The aim is to find the biaxial strain in the (0001) plane at which the maximum zone-centre phonon frequency without LO shift of BP (wurtzite) reaches 834.6 cm⁻¹, to within 2.0 cm⁻¹. This is determined from calculations with LDA in CP2K 2026.2. Results can only be obtained for -1, -0.5, 0, +0.5 and +1 %.

The first run, at 0 %, gives 823.9 cm⁻¹.

As the result is too low and the direction is not yet known, a further run is made at +0.5 %. This gives 814.0 cm⁻¹.

A straight line through the last two runs reaches the target at about -0.54 %. The nearest available setting is -0.5 %, which gives 833.8 cm⁻¹.

That is close enough to the target of 834.6 cm⁻¹, and the search stops after three runs.